### Looking among films with (110) faces for one with a given surface energy

Here 8 films with (110) faces are screened for a surface energy of 1.03 J/m², with a tolerance of 0.03 J/m², by calculating one candidate after the other with MACE-MPA-0 in MACE 0.3.16. The candidates and their mean nearest-neighbour distances, as obtained in earlier calculations, are as follows:

```
candidate	crystal structure	film	mean nearest-neighbour distance (Å)
LaO(110)	rock salt	3.6 Å	2.246
ZrO2(110)	P2_1/c	3.6 Å	2.026
CdRh2Pb3(110)	Fmm2	7.5 Å	2.773
InTl(110)	Imma	5.6 Å	3.333
CdPdO2(110)	Pmna	3.5 Å	2.024
SiO2(110)	rutile	15.0 Å	1.758
CdS(110)	zinc blende	4.2 Å	2.489
NaTl(110)	CsCl type	10.9 Å	3.358
```

In earlier results for films with (110) faces, those with a larger mean nearest-neighbour distance have mostly had a lower surface energy, and this guides the choice here. The search begins with CdS(110), for which the surface energy is 0.26 J/m². The value falls short, so the next choice is SiO2(110), whose mean nearest-neighbour distance of 1.758 Å is smaller. Its result is 1.02 J/m². Since this meets the target value 1.03 J/m², the search is finished.